**A crystal with the wanted elastic constant C11 among crystals that contain tin**

Here is how I searched 11 crystals that contain tin for an elastic constant C11 of 144 GPa, within 10 GPa. The runs used r2SCAN in the unnamed code, one candidate at a time.

The table lists the mean nearest-neighbour distance of every candidate. These values come from earlier calculations.

<table>
<tr><th>candidate</th><th>structure</th><th>mean nearest-neighbour distance (Å)</th></tr>
<tr><td>LiPd2Sn</td><td>Heusler</td><td>2.7258</td></tr>
<tr><td>Sn3PbSe4</td><td>Pm-3m</td><td>3.0284</td></tr>
<tr><td>KLaSn2O6</td><td>Fm-3m</td><td>2.1933</td></tr>
<tr><td>ZnSnO3</td><td>R3c</td><td>2.0023</td></tr>
<tr><td>HfSnO4</td><td>P-42_1m</td><td>2.0680</td></tr>
<tr><td>SnSO</td><td>P2_13</td><td>2.2904</td></tr>
<tr><td>InRuSn4</td><td>I4/mcm</td><td>2.8948</td></tr>
<tr><td>PdSnBr6</td><td>R-3</td><td>2.6058</td></tr>
<tr><td>SnS2</td><td>Fd-3m</td><td>2.5778</td></tr>
<tr><td>CaSn3S4</td><td>Pm-3m</td><td>2.8933</td></tr>
<tr><td>CsSnF3</td><td>cubic perovskite</td><td>2.5624</td></tr>
</table>

The choice follows a trend seen for crystals that contain tin: where the mean nearest-neighbour distance is larger, the elastic constant C11 is mostly lower.

The first run was for PdSnBr6. It gave an elastic constant C11 of 10 GPa.

That falls short. A crystal with a smaller mean nearest-neighbour distance should help, so I ran KLaSn2O6, whose mean nearest-neighbour distance is 2.1933 Å. It gave 329 GPa.

Too high. Next was SnS2, with a larger mean nearest-neighbour distance of 2.5778 Å. The result was 72 GPa.

A linear estimate from the last two results points to a mean nearest-neighbour distance near 2.4701 Å. The closest remaining candidate is CsSnF3 (2.5624 Å). The result was 88 GPa.

The result was below the target. So I went to a smaller mean nearest-neighbour distance and chose SnSO (2.2904 Å). That gave 143 GPa.

That matches 144 GPa within the tolerance. This is the one. It took five runs.